# Finding the biaxial strain in the (110) plane that gives Nb3Al (Pm-3n) a chosen volume per atom

For Nb3Al (Pm-3n), we search for the biaxial strain in the (110) plane that brings the volume per atom to 17.64 Å³, accepting any result within 0.01 Å³. All runs use PET-OMat-S in UPET. Runs are available at -1, -0.5, 0, +0.5 and +1 % and at no other settings.

The search opens with a run at +0.5 %, which gives 17.77 Å³. The value obtained so far is too high. Since stretching a crystal usually gives it more volume, the next run uses 0 %, which gives 17.71 Å³. Drawing a straight line through the last two points puts the target near -0.58 %. We run the closest available setting, -0.5 %, and obtain 17.65 Å³. So -0.5 % is the setting we were looking for. It gives 17.65 Å³, close enough to 17.64 Å³.